# Which of the crystals that contain germanium has the wanted transverse speed of sound

Which of 11 crystals that contain germanium has a transverse speed of sound of 2.966 km/s, within 0.100 km/s? We calculated the transverse speed of sound one candidate at a time with PET-OMat-S+D3(BJ) in UPET. The mean nearest-neighbour distance of every candidate is available from earlier calculations and is collected here.

| candidate | structure | mean nearest-neighbour distance (Å) |
|---|---|---|
| Si5GeN8 | Pm | 1.7400 |
| Hf2GeN4 | Imma | 2.0337 |
| Si3Ge4Pb | Amm2 | 2.4378 |
| Ru4SiGe3 | R3 | 2.4264 |
| Mg2Ge2Sb3As | C2 | 2.5710 |
| Ge3N4 | I-43d | 1.8528 |
| Si3Ge3N8 | C2 | 1.7632 |
| Si2Ge3SnN8 | Pm | 1.7993 |
| Cs2GePbI6 | Fm-3m | 3.2424 |
| SiGeO4 | Cmmm | 1.8135 |
| Mg4SiGeSn2N8 | P1 | 1.9264 |

In earlier results for crystals that contain germanium, the transverse speed of sound was mostly lower where the mean nearest-neighbour distance was larger. The search uses this as a guide.

We started with Si5GeN8, which gives 5.483 km/s. Too high, so a larger mean nearest-neighbour distance was needed next. Mg2Ge2Sb3As, with a mean nearest-neighbour distance of 2.5710 Å, yields 2.051 km/s. A straight line through the last two results puts the target at a mean nearest-neighbour distance of about 2.3494 Å. Of the remaining candidates, Ru4SiGe3 (2.4264 Å) comes nearest, and it gives 2.931 km/s. That is close enough to the target, 2.966 km/s, and the search ends with this crystal after three runs.